The aim is to find the biaxial strain in the (0001) plane at which the maximum zone-centre phonon frequency without LO shift of Hf3Se2S4 (P-3m1) equals 319.8 cm⁻¹ to within 0.9 cm⁻¹. Calculations were performed with PBE+D3(BJ) in VASP. The computed settings are restricted to -1, 0, +1 and +2 %.

Starting at +2 %, the calculation gives 314.0 cm⁻¹.

An end setting was used first and its value is too low. Only one side is left to search, and +1 % comes next, with 319.7 cm⁻¹.

This is within the tolerance, and the search ends after two runs.